## Candidates for a given effective electron mass from crystals of space group Cm that contain selenium

This search covers 16 crystals of space group Cm that contain selenium. The target is an effective electron mass of 0.175 mₑ, within 0.007 mₑ. LDA calculations in SIESTA are run for one candidate at a time.

The table below gives the minimum direct gap of each candidate, taken from earlier calculations.

| candidate | minimum direct gap (eV) |
|---|---|
| Zn5Te4Se | 1.14 |
| ZnCd3Se4 | 0.65 |
| Zn2SeS | 1.79 |
| Ga3In3Se4S2 | 0.51 |
| AlGaSe3 | 0.92 |
| Na2MgSnSe3S | 1.01 |
| Ga2In2SeS3 | 0.84 |
| ZnPb3Se2S2 | 1.30 |
| Zn4TeSe2S | 1.08 |
| MgPb3Se2S2 | 1.08 |
| In3Se2S | 0.32 |
| Cd4TeSe2S | 0.46 |
| GaInSeS | 1.26 |
| CdPbSe2 | 1.09 |
| Mg3Zn3Se5S | 1.75 |
| Ga3Se2S | 0.94 |

Within crystals of space group Cm that contain selenium, the minimum direct gaps and effective electron masses from earlier results mostly rise together. A larger minimum direct gap thus points to a larger effective electron mass. This guides which candidate is tried next.

The first candidate is Ga2In2SeS3. Its effective electron mass comes out as 0.129 mₑ. This is too low. A crystal with a larger minimum direct gap is next: CdPbSe2, with 1.09 eV. It gives 0.193 mₑ. The target is estimated at a minimum direct gap of about 1.02 eV by a straight line through the last two points, and Na2MgSnSe3S, with 1.01 eV, is the closest remaining choice. It gives 0.227 mₑ. The result for Na2MgSnSe3S moved away from the target, against the rule of thumb. So minimum direct gap is not all that counts. To bring the value down, AlGaSe3 is chosen for its smaller minimum direct gap (0.92 eV). Result: 0.180 mₑ. This matches the target of 0.175 mₑ within the tolerance. It is the crystal that was sought.